# Target effective electron mass within crystals of space group Cm

Calculations with r2SCAN in the unnamed plane-wave code, one candidate at a time, look for an effective electron mass of 0.690 mₑ within 0.030 mₑ among 10 crystals of space group Cm. Structures were relaxed beforehand with PBEsol. Each candidate's minimum direct gap is already known from earlier calculations:

```
candidate      minimum direct gap (eV)
ZnSiO3                            1.69
Cd10Se9S                          1.11
ZnCd2HgSe4                        0.34
Sc2AlGaSiO8                       4.36
Si5SnC6                           1.55
AlGa4SbAs4                        0.84
Sc2GaInSiO8                       3.82
GaInO3                            1.93
Al5In2Sb4AsP2                     1.00
Mg5ZnO6                           3.59
```

For crystals of space group Cm, earlier results link a larger minimum direct gap mostly to a larger effective electron mass. The choice of candidates follows this.

Candidate 1 is ZnSiO3, with an effective electron mass of 0.337 mₑ. Below the target, so a larger minimum direct gap is tried next. Mg5ZnO6, at 3.59 eV, gives 0.351 mₑ. Since the target is undershot, the next candidate is Sc2AlGaSiO8, whose minimum direct gap is larger at 4.36 eV, and it returns 1.135 mₑ. Linear estimate for minimum direct gap: about 3.92 eV. Next Sc2GaInSiO8, the nearest remaining at 3.82 eV: 0.503 mₑ. After four runs, the search stops without a result. Its rule and the values found so far call for a minimum direct gap between 3.82 eV and 4.36 eV, and no candidate left to try lies in that range. The closest value, 0.503 mₑ, belongs to Sc2GaInSiO8.